Goal: a Debye temperature of 244.3 K (within 0.9 K) for SnTe (rock salt), reached by changing the pressure. Calculations were done with PBEsol in Quantum ESPRESSO. Runs were only possible at 0, 1.5, 3 and 6 GPa.

We started at 0 GPa, which gave 226.8 K. After the first run at the end of the range gave too low a value, the only settings left were on one side of it. We ran 3 GPa next. The result was 237.8 K. A linear estimate from the last two runs gave about 4.8 GPa. At 6 GPa, the nearest available setting, the result was 244.7 K. That result met the target of 244.3 K, and no further runs were made.